The question was which of 8 sheets that contain indium has an ionisation energy of 6.319 eV, within 0.080 eV. I calculated the ionisation energy one candidate at a time with r2SCAN+rVV10 in VASP. These calculations start from structures that had already been relaxed with PBE+D3(BJ).

For each candidate, the band gap is known from previous calculations:

| candidate | form | band gap (eV) |
|---|---|---|
| InS | parallel, S over In | 1.821 |
| In2TeSe | 2 layers | 1.165 |
| InBrO | single layer | 2.922 |
| InAgI4 | single layer | 0.995 |
| GaInTe2 | single layer | 1.783 |
| InTe | 3 layers | 0.930 |
| Ga2InSe2S | single layer | 2.326 |
| InClO | single layer | 3.208 |

For sheets that contain indium, previous results suggest that the band gap and the ionisation energy mostly rise together. Candidates with a larger band gap should therefore have a higher ionisation energy, and I chose on that basis.

First up was InBrO, with a result of 7.555 eV. With the result too high, InS came next because of its smaller band gap (1.821 eV). It gave 6.368 eV. This one fits, and the search ended after two runs.